Target: an elastic constant C44 of 109.5 GPa, with a tolerance of 1.0 GPa, from a pool of 9 crystals that contain gallium. We calculate candidates one by one with PBE in the unnamed code.

We already have the mean nearest-neighbour distance for all candidates from earlier calculations. Here they are.

| candidate | structure | mean nearest-neighbour distance (Å) |
|---|---|---|
| Ga3AsP2 | P3m1 | 2.40 |
| Ga5In3N8 | P3m1 | 2.00 |
| GaInAg2O4 | P-6m2 | 2.10 |
| Ga4SbAsP2 | R3m | 2.44 |
| GaIn5P6 | P31m | 2.50 |
| GaIn4As5 | I-4m2 | 2.63 |
| AlGa2AsP2 | P3m1 | 2.40 |
| Ga7Sb3P4 | R3 | 2.45 |
| AlGaWO6 | P-42_1m | 1.92 |

In earlier results for crystals that contain gallium, the elastic constant C44 was mostly lower where the mean nearest-neighbour distance was larger. This tells us which candidate to try next.

We start with Ga4SbAsP2: 35.0 GPa. Since that is too low, we choose Ga5In3N8, with a smaller mean nearest-neighbour distance of 2.00 Å, and obtain 63.6 GPa. Too low. We move to a smaller mean nearest-neighbour distance and take AlGaWO6, with 1.92 Å, which gives 109.7 GPa. The search stops with this crystal, since it is the one we were looking for.